The task is to find out at which biaxial strain in the (0001) plane the volume per atom of HgPbO3 (R32) equals 14.61 Å³, within 0.02 Å³, using calculations with PET-OMAD-S in UPET 0.3.1. We can only run the calculations at the following settings: -2, -1, 0, +1 and +2 %. Values in between are not available.

At 0 %, the first calculation gives 14.49 Å³.

So far the value is too low. Here some physics helps: stretching a crystal usually gives it more volume. Following that, we try +1 % and get 14.61 Å³.

So the answer is +1 %, where the value is 14.61 Å³. That took two runs in all.